# Looking through films that contain tellurium for a given electron affinity

We have 10 films that contain tellurium and want one whose electron affinity is 4.292 eV, plus or minus 0.050 eV. One candidate at a time, we calculate it with HSE03 in VASP. We took the structures as relaxed with r2SCAN and then ran the calculations on them. We can start from what earlier calculations tell us, namely the band gap of each candidate:

```
candidate,crystal structure,film,band gap (eV)
SnPb4Te3S2(11-20),R-3m,4.4 Å,1.64
Cd5Te4Se(100),I-4m2,9.1 Å,1.91
ScCuTe2(11-20),P3m1,8.5 Å,1.60
Cd2HgTeS2(11-20),P3m1,8.6 Å,1.73
ZnHgTeSe(11-20),P3m1,8.6 Å,1.70
Hg2TeSe(11-20),R3m,6.9 Å,1.17
Ge4SnTe4Se(11-20),R3m,6.3 Å,0.91
YbTe(001),rock salt,15.6 Å,2.03
GaCuTe2(110),I-42d,8.5 Å,1.53
SnPb4TeS4(11-20),R3m,4.2 Å,1.75
```

For films that contain tellurium, the band gap and the electron affinity have mostly moved in opposite directions in earlier results: a larger band gap, a smaller electron affinity. That tells us where to look next.

For the first run we take ZnHgTeSe(11-20) and get 4.158 eV.

We're under the target, so the next candidate should have a smaller band gap. ScCuTe2(11-20) has 1.60 eV, and it comes out at 3.702 eV.

Against what the rule of thumb suggests, ScCuTe2(11-20) takes us further from the target, which shows the band gap isn't the whole story. Since that's too low, we look for a smaller band gap. For Hg2TeSe(11-20) the band gap is 1.17 eV, and the result is 4.280 eV.

This is close enough to the target of 4.292 eV, so the search can stop with this crystal.